This section searches 14 crystals of space group I4mm that contain nitrogen for one whose Young's modulus is 320.62 GPa, within 6.00 GPa. Each candidate is calculated in turn with SevenNet-l3i5 in SevenNet 0.13.0. Values of the formation energy for all candidates come from earlier calculations and are shown here.

| candidate | formation energy (eV/atom) |
|---|---|
| HfTi2CN2 | −1.520 |
| ZrHfTiN3 | −1.727 |
| Zr2HfNb2N5 | −1.437 |
| HfNb2V2N5 | −1.105 |
| Nb2AlCN2 | −0.790 |
| Zr2HfCN2 | −1.501 |
| AlGaInN3 | −0.234 |
| TiTaNbN3 | −1.216 |
| TaNb2CN2 | −0.831 |
| Ti2VCN2 | −1.257 |
| Nb2VCN2 | −0.782 |
| ZrHfNbN3 | −1.513 |
| YScInN3 | −1.089 |
| Zr2NbCN2 | −1.232 |

Since earlier results for crystals of space group I4mm that contain nitrogen show that those with a higher formation energy mostly have a lower Young's modulus, the formation energy of each candidate offered a guide to where its Young's modulus would lie. Zr2HfNb2N5 is calculated first. Its Young's modulus is 270.30 GPa. This is too low, so a crystal with a lower formation energy is next: ZrHfTiN3, whose formation energy is −1.727 eV/atom. It gives 317.80 GPa. This matches the target of 320.62 GPa, so the search stops with this crystal.